## A search among films that contain selenium for a chosen ionisation energy

Which of 12 films that contain selenium has an ionisation energy of 5.9 eV, within 0.1 eV? We calculate the ionisation energy with r2SCAN in GPAW, one candidate at a time.

The following table collects the mean nearest-neighbour distance of the candidates, as obtained in earlier calculations.

```
candidate          crystal structure    film  mean nearest-neighbour distance (Å)
ZnCd2TeSe2(11-20)               P3m1   6.6 Å                                2.536
BaSe(001)                  rock salt  16.7 Å                                3.288
Cd3Se2S(100)                   I-4m2   4.3 Å                                2.520
ZnSe(10-10)                 wurtzite  10.4 Å                                2.393
PbSe(001)                  rock salt   9.3 Å                                2.984
Cd2TeSe(100)                  P4/nmm   8.3 Å                                2.636
Na4SeS(101)                   P4/mmm  11.5 Å                                2.839
Cd2SeS(100)                   Pmn2_1   8.4 Å                                2.520
GeSnSeS(11-20)                   R3m   8.0 Å                                2.549
MgSe(001)                  rock salt   8.2 Å                                2.679
CaSe(110)                  rock salt   8.3 Å                                2.857
SnSe(001)                  rock salt  12.0 Å                                2.711
```

Among films that contain selenium, a larger mean nearest-neighbour distance has mostly gone with a lower ionisation energy in earlier results. This guides which candidate to try next.

The first candidate is ZnCd2TeSe2(11-20), and its ionisation energy comes out as 5.7 eV. The value is too low. Cd3Se2S(100), whose mean nearest-neighbour distance is smaller at 2.520 Å, comes next and gives 6.0 eV. That is within the tolerance, so the search ends with this crystal.